Among 10 crystals that contain silicon, we look for a density of 6.46 g/cm³, within 0.30 g/cm³. Calculations with PBE in VASP handle one candidate at a time. For every candidate, the mean atomic mass is already known:

```
candidate     structure  mean atomic mass (u)
Si3Sn             P-3m1                  50.7
HfTi2Si2         I4/mmm                  66.1
ZrTaSiC             R3m                  78.1
Ta4Si3              R3m                 115.4
Si2SnCO8             C2                  26.2
SnSiO4           C222_1                  35.1
TiTaSiC          P4/mmm                  67.2
Co5Ni3Si3Ge5         Pm                  57.4
OsSi              P2_13                 109.2
TiV4Si3          I4/mcm                  42.0
```

Among crystals that contain silicon, a higher mean atomic mass usually goes with a higher density. The search uses this as a guide. The first calculation is for SnSiO4. It yields 3.34 g/cm³. That is too low, so the next candidate should have a higher mean atomic mass. The choice is HfTi2Si2, whose mean atomic mass is 66.1 u. It gives 6.63 g/cm³. The result falls within the tolerance. This is the crystal the search set out to find.